## Searching crystals of three elements for a chosen band gap

Which of 11 crystals of three elements has a band gap of 0.8 eV, within 0.1 eV? We calculated the band gap one candidate at a time with r2SCAN in GPAW.

Earlier calculations give the formation energy of each candidate, listed below.

| candidate | structure | formation energy (eV/atom) |
|---|---|---|
| SrScSi4 | I-4m2 | −0.347 |
| YAl4N5 | I4/m | −1.291 |
| MgCd5S6 | Cm | −0.961 |
| Ga2InP3 | P3m1 | −0.435 |
| Al2TeS | Fmmm | −0.392 |
| In4AsP3 | Cm | −0.379 |
| Si3SnO8 | P3 | −2.534 |
| WMo2N3 | C2/m | −0.410 |
| HfNb2O6 | P4_2/mnm | −3.067 |
| InAu2Bi3 | P4/mmm | 0.137 |
| Co3PtSi8 | Cmmm | −0.406 |

For crystals of three elements, earlier results show a smaller band gap mostly where the formation energy is higher, so this trend guides the search.

The first candidate is SrScSi4, whose band gap comes out as 0.0 eV. This is too low, so we turned to a crystal with a lower formation energy: MgCd5S6, whose formation energy is −0.961 eV/atom, gives 1.9 eV. Joining the last two results by a straight line suggests a formation energy of roughly −0.606 eV/atom. The closest remaining candidate is Ga2InP3, at −0.435 eV/atom, which yields 1.4 eV. This is too high, so we turned to a crystal with a higher formation energy: In4AsP3, whose formation energy is −0.379 eV/atom, gives 0.8 eV. The target, 0.8 eV, is thus matched within the tolerance, and the search ends with this crystal after four runs.